**The volume per atom across crystals of three elements: a search for a set value**

The aim is to identify, among 15 crystals of three elements, a crystal whose volume per atom is 9.9 Å³ within 0.8 Å³. Candidates are calculated sequentially with LDA, using VASP 6.6.1. The following table lists the mean atomic mass, already known, for each candidate.

| candidate | structure | mean atomic mass (u) |
|---|---|---|
| BaCa2As2 | P-3m1 | 73.5 |
| HfTi5N6 | C2/m | 41.8 |
| MnCoSi | Pnma | 47.3 |
| Al3BSb4 | P-4m2 | 72.3 |
| Ti2AlGa | Pmm2 | 48.1 |
| HfTiC2 | P-6m2 | 62.6 |
| Hg7Te5Se2 | Cm | 157.1 |
| In3Ni2Pd | Cmmm | 94.7 |
| Si5GePb2 | Cmm2 | 78.4 |
| Al5InSb6 | P31m | 81.7 |
| YInN2 | I4_1/amd | 57.9 |
| Hf2GeN4 | P2_1/m | 69.4 |
| Ti2MnCr | Heusler | 50.7 |
| W3MoO12 | Cmmm | 52.5 |
| In3As2P | P3m1 | 87.5 |

Among crystals of three elements, a higher mean atomic mass has in earlier results mostly gone with a larger volume per atom, and the choice is made accordingly.

HfTiC2 is calculated first. Its volume per atom is 10.8 Å³.

The result is too high. The next candidate therefore has a lower mean atomic mass: YInN2, at 57.9 u, which gives 13.2 Å³.

Against the rule of thumb, YInN2 lies further from the target than the previous candidate. The mean atomic mass is therefore not the only factor, and the search goes on. As the result lies above the target, MnCoSi is chosen next for its lower mean atomic mass of 47.3 u. It yields 10.9 Å³.

From the last two results, a linear estimate locates the target at a mean atomic mass of about 42.7 u. HfTi5N6, at 41.8 u, is the closest candidate left and gives 9.5 Å³.

This lies within the tolerance, which identifies this crystal as the one sought.